Goal: find the pressure at which InN (wurtzite) has a mean nearest-neighbour distance of 2.124 Å within 0.001 Å, using PBEsol calculations in Quantum ESPRESSO. Sampling is restricted to 0, 1.5, 3 and 6 GPa, with nothing in between.

First run: 0 GPa, giving 2.152 Å.

It is known that pressure usually brings the atoms closer together. With the current value too high, that points to 1.5 GPa, and the run there gives 2.145 Å.

Following a straight line through the last two runs leads to about 6.0 GPa. At 6 GPa, nearest to that, the result is 2.124 Å.

The target of 2.124 Å is met within the tolerance, and the search is complete after three runs.